## Finding the pressure that gives Sr2CaTi3O9 (P4/mmm) a chosen volume per atom

We seek the pressure at which Sr2CaTi3O9 (P4/mmm) has a volume per atom of 11.758 Å³, to within 0.020 Å³, and determine it with rigid-ion Morse calculations in LAMMPS 22 Jul 2025. For this question the available settings are 0, 1.5, 3, 4.5 and 6 GPa, and the answer must be drawn from among them.

We begin at 0 GPa and obtain 11.847 Å³. It helps here to recall that pressure lowers the volume per atom. The value obtained so far is too high, so the next run uses 3 GPa, on the side this indicates, and yields 11.649 Å³. A straight line through the last two runs reaches the target at about 1.3 GPa. The nearest setting available is 1.5 GPa, which gives 11.746 Å³. The result meets the target of 11.758 Å³ within the tolerance, which ends the search after three runs.

Taken together, the runs just described form the sequence shown in the table below.

```
pressure (GPa)  volume per atom (Å³)
0                             11.847
3                             11.649
1.5                           11.746
```